Which of the crystals of space group R-3m has the wanted longitudinal speed of sound?

Using PBEsol in the unnamed plane-wave code, we search 10 crystals of space group R-3m for one with a longitudinal speed of sound of 8.960 km/s, allowing a deviation of 0.200 km/s. Candidates are calculated one at a time. We already have the mean atomic mass for all candidates, as listed below.

```
candidate	mean atomic mass (u)
ScTiN2	30.21
AgAu3O2	121.80
Sc2AlIn2N5	41.66
YGaN2	46.66
Hf2Al3Ir	105.02
SiGe5N8	35.95
Zr3Mo2	93.11
HfZn3Ga3	83.40
CoNi2IrSi8	49.43
SrCa	63.85
```

The choice of candidate is guided by earlier results for crystals of space group R-3m, in which a higher mean atomic mass mostly came with a lower longitudinal speed of sound. The first candidate is Zr3Mo2, with a longitudinal speed of sound of 5.009 km/s. Since the result is below the target, we look for a lower mean atomic mass. Sc2AlIn2N5, at 41.66 u, gives 7.664 km/s. The value falls short of the target, so we go to a lower mean atomic mass. For ScTiN2 (mean atomic mass 30.21 u), the result is 10.148 km/s. From a linear estimate, a mean atomic mass of about 35.69 u should hit the target. Of the remaining crystals, SiGe5N8 is closest at 35.95 u, and its result is 8.839 km/s. The search ends here, as this crystal matches what we were looking for.